**Adjusting the biaxial strain in the (0001) plane to reach a required volume per atom of B5PN4 (R3m)**

A volume per atom of 6.376 Å³, within 0.020 Å³, is targeted for B5PN4 (R3m) by varying the biaxial strain in the (0001) plane. All runs were made in UPET 0.3.1 with PET-MAD-S 1.6. Apart from -4.5, -3, -1.5 and 0 %, no settings are accessible to the runs.

At -3 %, a value of 6.507 Å³ is obtained. The value so far is too high. Since stretching a crystal usually gives it more volume, the next run uses -4.5 %, which gives 6.377 Å³. With this, the tolerance is satisfied and the search was stopped.